# The minimum direct gap across crystals of space group I-4 and the search for a match

Using PBE in GPAW, we went through 11 crystals of space group I-4 one candidate at a time, looking for one with a minimum direct gap of 0.831 eV, within 0.100 eV. For reference, the table below lists the mean nearest-neighbour distance of each candidate, taken from earlier calculations.

```
candidate   mean nearest-neighbour distance (Å)
CrAgMoBiO8                                1.854
ZnIn2Se4                                  2.538
AlTlCdTe4                                 2.726
SiC5N8                                    1.381
ZnAl2Se4                                  2.436
LaScTa2O8                                 1.973
ZnGa2Se4                                  2.467
Al2CdS4                                   2.318
ZrHfSi2O8                                 1.754
GeSnO4                                    1.813
Li2ZnSnSe4                                2.517
```

We are guided by earlier results for crystals of space group I-4, in which a larger mean nearest-neighbour distance mostly came with a smaller minimum direct gap.

1. First in line is ZnGa2Se4. Its minimum direct gap is 1.381 eV.
2. To bring the result down, we pick a crystal with a larger mean nearest-neighbour distance, namely AlTlCdTe4 (2.726 Å), and obtain 0.527 eV.
3. A linear estimate from the two latest results points to a mean nearest-neighbour distance around 2.634 Å, and ZnIn2Se4 (2.538 Å) is the nearest candidate still left. It gives 0.985 eV.

None of the candidates left untried has a mean nearest-neighbour distance between 2.538 Å and 2.726 Å, which is where the results and the search rule place the crystal we want. We therefore close the search without a match. Of all the crystals computed, ZnIn2Se4 came nearest, at 0.985 eV.